### Searching among crystals of space group Immm for a chosen maximum zone-centre phonon frequency without LO shift

Here we search among 8 crystals of space group Immm for a crystal with a maximum zone-centre phonon frequency without LO shift of 577.60 cm⁻¹, give or take 10.00 cm⁻¹. Each candidate is calculated separately with MACE-MPA-0+D3(BJ) in MACE 0.3.16. The volume per atom of each candidate is already known from earlier calculations, and the table below lists it.

| candidate | volume per atom (Å³) |
|---|---|
| YGa4N5 | 10.626 |
| YAl4N5 | 9.694 |
| YIn4N5 | 13.114 |
| BaSr4O5 | 17.946 |
| Li2AgCl3 | 18.177 |
| SrCa2O3 | 15.773 |
| Si3SnO8 | 9.054 |
| YSc2N3 | 12.387 |

For crystals of space group Immm, earlier results suggest that a larger volume per atom usually goes together with a lower maximum zone-centre phonon frequency without LO shift. This gives us a useful hint about which candidate to try next. A first calculation for YAl4N5 gives 767.58 cm⁻¹. This is too high, so we next try a crystal with a larger volume per atom: YIn4N5, whose volume per atom is 13.114 Å³. It gives 511.19 cm⁻¹. From a linear estimate based on the last two results, the target lies at a volume per atom of about 12.228 Å³. Among those left, YSc2N3 is nearest (12.387 Å³) and gives 557.03 cm⁻¹. This is too low, so we next try a crystal with a smaller volume per atom: YGa4N5, whose volume per atom is 10.626 Å³. It gives 622.26 cm⁻¹. This is where the search finishes, and it finishes without finding the crystal we wanted. From what we have learned so far, and following the rule behind the search, its volume per atom ought to fall between 10.626 Å³ and 12.387 Å³. None of the remaining candidates has a volume per atom in that interval, so no further runs are needed. For reference, the best result came from YSc2N3, at 557.03 cm⁻¹.